The question here is the strain along [001] under uniaxial stress at which the transverse strain of ScGaO3 (Pnma) comes to -0.478 %, within 0.050 %. It is answered by calculations with PET-MAD-S 1.6 in UPET 0.3.1. Calculations can be done at -1.5, -0.75, +0.75 and +1.5 % and at no other setting.

The search begins at +0.75 %, with a result of -0.240 %. It is known that a crystal that is stretched in one direction usually shrinks across it. With the current value too high, the search continues at +1.5 %, which yields -0.477 %. The result lies close enough to -0.478 %, so the search stops after two runs.